Searching crystals of space group R-3m that contain bismuth for a wanted volume per atom

Using r2SCAN+rVV10 in VASP 6.6.1, I compute the volume per atom of one candidate after another among 11 crystals of space group R-3m that contain bismuth until one is at 35.652 Å³ to within 0.300 Å³. Known beforehand for all candidates: the mean atomic mass, as follows.

| candidate | mean atomic mass (u) |
|---|---|
| GeBi2Te4 | 143.00 |
| TlBiSe2 | 142.83 |
| PbBi2Te4 | 162.22 |
| GeBi2Te2Se2 | 129.10 |
| Bi2Se3 | 130.97 |
| GeBi2P2I2 | 115.19 |
| Bi2Te2S | 141.04 |
| GeBi2As2I2 | 127.75 |
| GeBi2Sb2I2 | 141.13 |
| Bi | 208.98 |
| MgHfBi2 | 155.19 |

Previous results for crystals of space group R-3m that contain bismuth link a higher mean atomic mass with a larger volume per atom in most cases, and I choose the next candidate with that in mind.

I started with MgHfBi2 and got 27.096 Å³. Below target. Next candidate: Bi, mean atomic mass 208.98 u, which is higher. It gives 35.579 Å³. The result for Bi, 35.579 Å³, is close enough to 35.652 Å³. That took two runs.